This record follows a search for the biaxial strain in the (0001) plane that brings the density of Zn5CdS6 (P3m1) to 3.966 g/cm³, within 0.010 g/cm³. All runs used MACE-MPA-0 in MACE 0.3.16. Calculations are available only at the following settings: -1.5, 0, +1.5 and +3 %.

The first run, at 0 %, gives 4.127 g/cm³. The value so far is too high. Since stretching a crystal usually lowers its density, the next run moves to +1.5 %, which gives 4.042 g/cm³. A straight line through the last two runs reaches the target at about +2.8 %. The nearest setting available is +3 %, which gives 3.959 g/cm³. This is within the tolerance, so the search stops here.